Which of the crystals of space group Cm that contain oxygen has the wanted effective electron mass

Here I look among 10 crystals of space group Cm that contain oxygen for one with an effective electron mass of 0.21 mₑ within 0.05 mₑ, calculating each candidate in turn with RPBE in GPAW. The structures used here had already been relaxed with PBEsol. The table below shows the band gap for every candidate, taken from earlier calculations.

```
candidate,band gap (eV)
Sc2TaNbO8,3.4
Ga3InO6,2.0
TaNbAl2O8,3.7
Na3AgH4O4,1.3
ScTaNbAlO8,3.4
ScGa2InO6,2.5
LuGa3O6,2.4
AlGa2InO6,2.3
ScAlGa2O6,3.2
Sc2TiSiO7,4.2
```

In earlier results for crystals of space group Cm that contain oxygen, the effective electron mass is mostly larger when the band gap is larger. This tells me which candidate to try.

For Sc2TaNbO8, my first candidate, I obtain 1.08 mₑ. To bring the value down I need a smaller band gap, so I calculate ScGa2InO6 (2.5 eV) and find 0.30 mₑ. The straight line through the last two results crosses the target at a band gap of about 2.4 eV. I therefore calculate LuGa3O6 (2.4 eV), which gives 0.27 mₑ. The value is too high, so the next candidate is AlGa2InO6, with a smaller band gap of 2.3 eV. It yields 0.25 mₑ. The result is within the tolerance, so this is the crystal I wanted.